## Ga3InO6 (Cm): band gap as controlled by share of Ga replaced by Al

Using PBE in Quantum ESPRESSO, the share of Ga replaced by Al was adjusted from run to run to bring the band gap of Ga3InO6 (Cm) to 3.080 eV, within 0.070 eV. The available settings are limited to 0, 16.7, 66.7, 83.3 and 100 %.

Run 1 is at 0 % and gives 1.671 eV. An undershoot at the very first run, which used the outermost setting, leaves a single direction open. Moving one step in that direction, to 66.7 %, gives 2.660 eV.

Drawing a straight line through the last two results puts the target near 95 %. At 100 %, the nearest setting available, the value is 3.075 eV. The value is accepted, being within the tolerance, and the search ends.

Each run mentioned above appears in the table that follows, listed in the order in which it was carried out.

| share replaced (%) | band gap (eV) |
|---|---|
| 0 | 1.671 |
| 66.7 | 2.660 |
| 100 | 3.075 |